# Finding a crystal with a given formation energy among crystals of four elements

Target: a formation energy of -0.848 eV/atom, within 0.100 eV/atom, from a pool of 8 crystals of four elements. Each run covers one candidate, using PBEsol in Quantum ESPRESSO 7.5.

Each candidate's mean atomic mass is known beforehand and given below.

| candidate | mean atomic mass (u) |
|---|---|
| MnFe3NiPt (Pm) | 79.37 |
| Sr3TiSnO7 (I4mm) | 45.12 |
| NiPd3Ir2Si3 (Pm) | 94.07 |
| Y2GaInAs4 (P4/mmm) | 82.76 |
| HfCrCN (R3m) | 64.13 |
| Al4GaSb3P2 (R3m) | 60.49 |
| Cs2BrClO6 (Cm) | 47.72 |
| La3YAl4O12 (Im-3m) | 40.28 |

Among crystals of four elements, a higher mean atomic mass has mostly gone with a higher formation energy in earlier results, and the search uses this as a guide.

The first candidate is NiPd3Ir2Si3, with a formation energy of -0.609 eV/atom.

The value lies above the target. Next is Y2GaInAs4, whose mean atomic mass of 82.76 u is lower, and it gives -0.680 eV/atom.

A linear estimate based on the last two results gives a mean atomic mass of about 56.00 u. Of the remaining crystals, Al4GaSb3P2 is closest at 60.49 u, and its result is -0.229 eV/atom.

Against expectation, Al4GaSb3P2 took the value away from the target. Clearly more than mean atomic mass matters here, and the search goes on. With the result too high, we turn to Cs2BrClO6, which has a lower mean atomic mass (47.72 u). Result: -0.800 eV/atom.

This crystal is the one sought, so the search ends after four runs.